Finding the pressure that gives AlBN2 (Pmm2) a target minimum direct gap

The question is at which pressure the minimum direct gap of AlBN2 (Pmm2) reaches 3.029 eV, within 0.007 eV. I answered it with r2SCAN+D3(BJ) calculations in GPAW 26.7.0. My runs are limited to 0, 1, 2 and 4 GPa, with nothing in between.

My first run was at 1 GPa, which gives 2.999 eV. That falls short of the target. With only one run the direction is unknown, so I checked 2 GPa, which gives 3.033 eV. That is within the tolerance, so I stopped there. For exactly 3.029 eV, interpolation between the runs gives about 1.88 GPa.